## Selecting among crystals of two elements by minimum direct gap

Goal: a minimum direct gap of 3.166 eV, within 0.200 eV, among 14 crystals of two elements. Candidates are calculated singly with PBEsol in ABINIT. All calculations start from structures that had been relaxed with PBE. The following table gives the known mean atomic mass for every candidate.

| candidate | structure | mean atomic mass (u) |
|---|---|---|
| AlSb | wurtzite | 74.4 |
| PbTe | zinc blende | 167.4 |
| Si5Ge | P3m1 | 35.5 |
| Al2O3 | R-3 | 20.4 |
| GeO2 | P3_221 | 34.9 |
| ZnS | P6_3mc | 48.7 |
| HfO2 | P4_2/nmc | 70.2 |
| MgSe | wurtzite | 51.6 |
| ZnS | wurtzite | 48.7 |
| MgS | P6_3mc | 28.2 |
| TiGe | zinc blende | 60.2 |
| InP | zinc blende | 72.9 |
| BaO2 | I4/mmm | 56.4 |
| TiO2 | P4_2/nmc | 26.6 |

Among crystals of two elements, a higher mean atomic mass mostly goes with a smaller minimum direct gap, as earlier results show. The search uses this to pick candidates. First comes TiGe, whose minimum direct gap is 0.210 eV. The result is too low. With a lower mean atomic mass of 20.4 u, Al2O3 is next and gives 5.615 eV. A straight line through the last two points reaches the target at a mean atomic mass near 38.4 u. Closest among the rest is Si5Ge, with 35.5 u, giving 1.101 eV. Linear estimate for the mean atomic mass: about 28.6 u. The nearest remaining candidate, MgS at 28.2 u, gives 3.213 eV. Its value matches the target of 3.166 eV within the tolerance, so this is the crystal we were looking for.